A search among crystals of three elements for a prescribed band gap

The question addressed here is which of 11 crystals of three elements has a band gap of 3.69 eV, within 0.10 eV. The band gap is calculated with PBEsol in VASP 6.6.1, one candidate at a time. The formation energy of each candidate is known from earlier calculations and is listed below.

| candidate | structure | formation energy (eV/atom) |
|---|---|---|
| Rb3I2Br | P4/mmm | −1.68 |
| Pb4Te3Se | Pmmm | −0.40 |
| NaSnP | P6_3mc | −0.31 |
| NaCu7O4 | C2/m | −0.53 |
| Zr2SiN4 | R3m | −1.37 |
| GaPO4 | Pnma | −2.18 |
| Al6AsP5 | P3m1 | −0.55 |
| In5As4P | Imm2 | −0.19 |
| Zn4TeSe3 | P3m1 | −0.57 |
| Ge3SnF8 | C2 | −2.13 |
| InAgSe2 | R3m | −0.31 |

In earlier results for crystals of three elements, the formation energy and the band gap mostly move in opposite directions: a higher formation energy goes with a smaller band gap. This is used to select candidates.

Starting with Zn4TeSe3, the calculation gives a band gap of 0.47 eV. Since the value is too low, a candidate with a lower formation energy follows, namely GaPO4 with −2.18 eV/atom. The calculation gives 3.75 eV. The result matches the target of 3.69 eV, so this is the crystal that was looked for.